## Choice of the share of Zn replaced by Mg for a wanted volume per atom in ZnSe (zinc blende)

For ZnSe (zinc blende), a volume per atom of 24.5 Å³ is wanted, within 0.2 Å³. The share of Zn replaced by Mg that gives it is found from PBE calculations in VASP. No settings other than 0, 25, 50, 75 and 100 % can be used for the runs.

First, 75 % is tried. It gives 26.1 Å³. The value is too high. Which way to go cannot be told from one run. A second run at 100 % gives 26.9 Å³.

The last two runs are joined by a straight line. It meets the target at about 25 %. At 25 %, the nearest setting, 24.4 Å³ is found. The target of 24.5 Å³ is therefore reached within the tolerance. The search stops here.